## Searching crystals of space group Pmm2 that contain phosphorus for a given Debye temperature

Among 9 crystals of space group Pmm2 that contain phosphorus, one is sought whose Debye temperature is 359.22 K, within 5.00 K. Each candidate is calculated in turn, using r2SCAN in the unnamed code.

The table below lists the mean nearest-neighbour distance of each candidate. These values come from earlier calculations.

| candidate | mean nearest-neighbour distance (Å) |
|---|---|
| In6Sb3AsP2 | 2.6885 |
| Al3In3Sb2AsP3 | 2.5062 |
| Al5InP6 | 2.3820 |
| AlGa3Bi3P | 2.6243 |
| AlInAsP | 2.4564 |
| AlGaSbP | 2.4694 |
| AlTlAsP | 2.4716 |
| Ga6Sb3AsP2 | 2.5010 |
| GaInAsP | 2.4575 |

Earlier work on crystals of space group Pmm2 that contain phosphorus gives a rule. A larger mean nearest-neighbour distance mostly means a lower Debye temperature. The search follows this rule. The first calculation is for AlGa3Bi3P. Its Debye temperature is 228.73 K. This lies below the target. A crystal with a smaller mean nearest-neighbour distance is tried next: AlGaSbP, at 2.4694 Å. The result is 357.63 K. This is the crystal that was looked for. The search ends here.